Finding the thickness of a film with (110) faces at which MgO (rock salt) reaches a given minimum direct gap

The task is to find the thickness of a film with (110) faces at which MgO (rock salt) has a minimum direct gap of 1.3 eV, within 0.1 eV. For this, calculations are made with PBE in GPAW 26.7.0. The crystal structures used here had been relaxed beforehand with a different method, PBEsol. The choice of settings is limited, since a run can be set up only at 4.5, 7.4, 10.4 and 13.4 Å.

At 10.4 Å, the first run gives 2.1 eV. The result is too high, but with only one run it is not known which way the setting should be changed. A second run is therefore made at 13.4 Å, and 2.2 eV is obtained. Since the last step went the wrong way, a setting on the other side is tried next: 4.5 Å. This gives 1.3 eV. The result is close enough to the target, 1.3 eV, and no further runs are needed. In total, three runs were made.